# Finding the thickness of a film with (001) faces that gives BaO2 (I4/mmm) the wanted ionisation energy

The goal is an ionisation energy of 3.979 eV for BaO2 (I4/mmm), with a tolerance of 0.010 eV, and the setting we vary is the thickness of a film with (001) faces. Each run is a PW91 calculation in SIESTA 5.4.2. We can only run the calculation at a fixed set of settings, namely 3.5, 6.9, 10.4 and 13.8 Å.

So first we try 10.4 Å. That gives 4.194 eV.

That's too high, but one run doesn't tell us which way to go, so we try 3.5 Å next. It gives 3.974 eV. That is within the tolerance, so the search ends here, after two runs.